Which of 10 crystals of space group P3m1 that contain lead has an elastic constant C11 of 107 GPa, within 5 GPa? We answer this one candidate at a time. Each calculation uses LDA in CP2K.

The table gives the formation energy for each candidate. These values come from earlier calculations.

| candidate | formation energy (eV/atom) |
|---|---|
| ZnPbTe2 | −0.2397 |
| CdPbI4 | −0.9458 |
| SiGePbC | 0.6153 |
| Ge3Pb | 0.1691 |
| Pb2SeS | −0.3978 |
| Si3PbC4 | 0.3387 |
| ZnPbAsP | 0.0018 |
| ZnPbSe2 | −0.4152 |
| SnPbSeC | 0.5983 |
| SnPbCS | 0.5087 |

Among crystals of space group P3m1 that contain lead, a higher formation energy mostly goes with a higher elastic constant C11. Earlier results show this. We use it to pick the next candidate.

The search begins with Si3PbC4. It gives 411 GPa.

Too high. The next candidate needs a lower formation energy. We take CdPbI4, at −0.9458 eV/atom. The result is 38 GPa.

The result lies below the target. So we move to a higher formation energy. ZnPbSe2, with −0.4152 eV/atom, gives 70 GPa.

A straight line through the last two results puts the target at a formation energy of about 0.1983 eV/atom. Among those left, Ge3Pb comes nearest, at 0.1691 eV/atom. It gives 104 GPa.

The result meets 107 GPa. So this crystal is the answer.